Calculations with PBE+D3(BJ) in GPAW were made to find at which pressure the lattice parameter c of AlB2As3 (P-6m2) would come to 20.5602 Å, with a tolerance of 0.0300 Å. Calculations could be performed at 0, 0.5, 1 and 2 GPa, and at these settings alone.

A first run was made at 0 GPa. It gave 21.1449 Å.
The current result was too high. As pressure usually shortens the lattice parameters, the setting was moved to 1 GPa, where the value came out at 20.8174 Å.
The last two runs, joined by a straight line, pointed to about 1.79 GPa. The next run was therefore made at 2 GPa, the nearest setting available, and gave 20.5541 Å.
This result met the target of 20.5602 Å within the tolerance, which ended the search after three runs.